Calculations with PBE in SIESTA serve to determine the pressure at which Al3CoCu2 (Fmm2) reaches a lattice parameter c of 7.67 Å, within 0.01 Å. Calculations can be carried out only at the following settings: 0, 2.5, 5 and 10 GPa.

Starting at 0 GPa, the result is 7.69 Å. At this stage the value is too high. Given that pressure usually shortens the lattice parameters, 5 GPa is the setting to try next, and it gives 7.59 Å.

At 2.5 GPa, chosen between 0 GPa and 5 GPa because the target lies between their results, the run gives 7.62 Å. Between the neighbouring settings 0 GPa and 2.5 GPa lies the target of 7.67 Å, but neither result is within the tolerance. The nearest result belongs to 0 GPa, at 7.69 Å. Interpolating linearly between the two gives about 0.7 GPa as the point where the target would be reached.